At which share of Si replaced by Ge does the mean nearest-neighbour distance of Si2N2O (Cmc2_1) come to 1.69 Å, within 0.01 Å? This is determined with LDA in the unnamed code. No settings other than 0, 25, 50, 75 and 100 % were considered in the runs.

Starting at 75 %, a value of 1.72 Å is obtained. This is too high, and the direction of the required change is not known from one run, so a second run is made at 100 %. It gives 1.78 Å.

A step in the wrong direction was made, and the search therefore continues at 25 %, on the other side, giving 1.67 Å. A linear estimate from the last two runs places the target at about 39 %, so the nearest available setting, 50 %, is used. It gives 1.69 Å. The target is thus met within the tolerance after four runs.